Finding the share of Si replaced by In at which Si2GeSn (P3m1) reaches a target density of states near the Fermi level

For Si2GeSn (P3m1), which share of Si replaced by In brings the density of states near the Fermi level to 0.055 states/eV per atom? We accept a result within 0.005 states/eV per atom. Calculations are done with r2SCAN, using VASP 6.6.1. The available settings are 0, 5.56, 12.5 and 25 %. No other values can be run.

The first run is at 12.5 %. It gives 0.148 states/eV per atom. The value is too high. We do not yet know the direction, so we try 25 %. This gives 0.149 states/eV per atom. The change was in the wrong direction. We switch sides and run at 5.56 %. It gives 0.102 states/eV per atom. Right direction, too short a step. Next run: 0 %. Result: 0.053 states/eV per atom. This is within the tolerance. The search ends after four runs. An exact value of 0.055 states/eV per atom would need about 0.23 %, by interpolation between the runs.

The table lists all runs described above, in the order they were made.

```
share replaced (%)  DOS within 0.4 eV of the Fermi level (states/eV per atom)
12.5                                                                    0.148
25                                                                      0.149
5.56                                                                    0.102
0                                                                       0.053
```